I wanted one of 9 crystals that contain zinc with a band gap of 0.296 eV, within 0.040 eV. The candidates were calculated one by one with LDA in CP2K 2026.2. The atomic positions and cells were relaxed with PBE first, and the calculations here were run on those structures.

The table lists the mean atomic mass of each candidate, which was known beforehand:

| candidate | structure | mean atomic mass (u) |
|---|---|---|
| ZnPb2 | I4/mcm | 160 |
| MgZnO2 | I4_1/amd | 30 |
| ZnCrSeS | Cm | 57 |
| Zn3GaInO6 | R3m | 43 |
| Zn4GaInO7 | P6_3/mmc | 43 |
| MgZn2CdO4 | P3m1 | 41 |
| ZnNiSeS | Cm | 59 |
| MgZn5O6 | P-4m2 | 37 |
| CaZnIN | R3m | 62 |

Looking at earlier results for crystals that contain zinc, those with a higher mean atomic mass tend to have a smaller band gap. I used that to pick candidates.

1. Starting with ZnPb2, the calculated band gap is 0.000 eV.
2. Since the result is below the target, I picked a crystal with a lower mean atomic mass, CaZnIN with 62 u, and got 0.000 eV.
3. Too low. Moving to a lower mean atomic mass, the next candidate is MgZn2CdO4 (41 u), which gives 0.310 eV.

This crystal fits 0.296 eV, which means the search is over after three runs.